## Finding the pressure that gives HfSi3Ge2C2 (P3m1) the mean nearest-neighbour distance we want

We run MACE with MACE-MPA-0 on HfSi3Ge2C2 (P3m1) and change the pressure until the mean nearest-neighbour distance lands on 2.116 Å, within 0.003 Å. The runs are limited to 0, 4, 8, 12 and 16 GPa, and nothing in between.

We start at 16 GPa and get 2.089 Å. Right now we are too low. Here the physics helps: pressure usually brings the atoms closer together. That points us to 8 GPa, which gives 2.117 Å.

Close enough: the result sits within the tolerance, so the search ends here. We can interpolate between the runs to find where exactly 2.116 Å falls: at about 8.29 GPa.